This search looks among 10 crystals that contain silicon for one with a bulk modulus of 235.20 GPa, within 8.00 GPa. Candidates are calculated one by one with rigid-ion Morse in LAMMPS.

The mean nearest-neighbour distance of every candidate is known from earlier calculations. We list them below.

```
candidate     structure  mean nearest-neighbour distance (Å)
TiSiO4             Cmmm                                 1.84
Mg2Zn2SiGeO8       Imm2                                 1.79
Zr2TiSiO8           I-4                                 1.80
ZnSi2GeO7            C2                                 1.66
CaLi2SiO4        P3_121                                 1.79
TiSi2SnO8         P-4m2                                 1.65
SiGeO4             Pmmm                                 1.84
SiO2           P4_2/mnm                                 1.81
TiSiSn2O8          Cmm2                                 1.91
TiSi3O8            P2/m                                 1.82
```

For crystals that contain silicon, earlier results link the mean nearest-neighbour distance and the bulk modulus. A larger mean nearest-neighbour distance mostly means a higher bulk modulus. The choice of candidates follows this rule.

First, CaLi2SiO4 is calculated. The result is 96.95 GPa. Since the value is too low, we move to a larger mean nearest-neighbour distance. The candidate is TiSiSn2O8 (1.91 Å), which gives 235.74 GPa. The result is close enough to the target of 235.20 GPa. This crystal is the answer, found after two runs.